At which strain along [001] under uniaxial stress does the density of W3MoTe8 (Imm2) equal 9.163 g/cm³, within 0.006 g/cm³? Calculations with rev-vdW-DF2 in VASP settle it. Only -2.25, -1.5, -0.75 and 0 % can be used. Other settings are not available for runs.

A first calculation at 0 % gives 9.076 g/cm³. The value so far is too low. It is known that stretching a crystal usually lowers its density. The next setting is therefore -0.75 %. It gives 9.119 g/cm³. A linear estimate from the last two runs points to about -1.52 %. The closest setting that can be used is -1.5 %. The result there is 9.159 g/cm³. This is within the tolerance. The search ends.

The table lists all runs described above. They appear in the order they were made.

```
strain (%)	density (g/cm³)
0	9.076
-0.75	9.119
-1.5	9.159
```